## A search through crystals that contain bismuth for a wanted Debye temperature

To find the crystal among 9 crystals that contain bismuth whose Debye temperature is 197 K, within 7 K, the candidates were calculated one by one with VASP at the PBEsol level. The table below gives the volume per atom for each candidate, taken from earlier calculations.

| candidate | volume per atom (Å³) |
|---|---|
| Li9BiSb2 (Immm) | 17.502 |
| BiO2 (C2/c) | 14.121 |
| Al2GaBi3 (Imm2) | 31.925 |
| Sr2CaBi2 (P-3m1) | 37.497 |
| Rb2BiAsO6 (Fm-3m) | 13.566 |
| BiSb3 (Fm-3m) | 27.114 |
| Sc2BiSb (P4/mmm) | 25.365 |
| GdNiBi (half-Heusler) | 22.128 |
| Sr2TaBiO6 (C2/m) | 14.662 |

Since earlier results for crystals that contain bismuth show that a larger volume per atom generally comes with a lower Debye temperature, this was used as a guide in the search. I started with BiO2, and its Debye temperature comes out as 298 K. The value is above the target, so the search moves to a candidate with a larger volume per atom. This is Sc2BiSb, whose volume per atom is 25.365 Å³, and it gives 252 K. Since the result is too high, I chose a crystal with a larger volume per atom next, namely Al2GaBi3 (31.925 Å³), and it gives 190 K. This meets the target of 197 K within the tolerance, so the search ends with this crystal after three runs.